Minimum direct gap of CaLiAlF6 (P-31c) as a function of biaxial strain in the (0001) plane

The aim is to find the biaxial strain in the (0001) plane at which the minimum direct gap of CaLiAlF6 (P-31c) reaches 8.00 eV, within 0.01 eV. This is determined by calculations with PBE+D3(BJ) in GPAW. Structural relaxation preceded these calculations and was performed with PBEsol. Results may be obtained at -1.5, -0.75, 0, +0.75 and +1.5 %, but not at intermediate or other settings.

At 0 %, the first run yields 7.96 eV. The value lies below the target. To establish the direction, a second run is made at +0.75 %, with the result 7.91 eV.

The straight line through the two most recent points crosses the target at about -0.60 %. A run at -0.75 %, the nearest available setting, gives 8.00 eV. As this is within the tolerance of the target value, no further runs were made. The search required three runs.

The following table gives all runs in order of execution.

<table>
<tr><th>strain (%)</th><th>minimum direct gap (eV)</th></tr>
<tr><td>0</td><td>7.96</td></tr>
<tr><td>0.75</td><td>7.91</td></tr>
<tr><td>-0.75</td><td>8.00</td></tr>
</table>